The question considered here is the strain along [100] under uniaxial stress at which Mg2SeS (P-4m2) attains a volume per atom of 24.125 Å³, with a tolerance of 0.010 Å³. Calculations with PBEsol, carried out in Quantum ESPRESSO, are used to answer it. Calculations are available only at -3, -2, -1 and 0 %.

At 0 %, the starting point, the calculation gives 24.287 Å³. Because stretching a crystal usually gives it more volume, a value that is too high points to -1 % as the next setting. This run gives 24.212 Å³. A straight line through the last two runs reaches the target at about -2.2 %. The nearest available setting lies at -2 %, where the result is 24.129 Å³. The value is thus close enough to the target of 24.125 Å³, and the search concludes.